We search for the strain along [100] under uniaxial stress that sets the Drude plasma energy of MoSi2 (I4/mmm) to 2.332 eV within 0.004 eV. Each run uses PBEsol in VASP. Calculations are available only at 0, +0.75, +1.5 and +2.25 %.

The initial setting is 0 %. It yields 2.416 eV. A value that is too high results from the first, extreme setting. Only the settings on one side stay in play. +1.5 % follows and gives 2.345 eV. The previous step helped but did not reach the target. We extend to +2.25 %, which gives 2.333 eV. This is within the tolerance, so no further run is needed.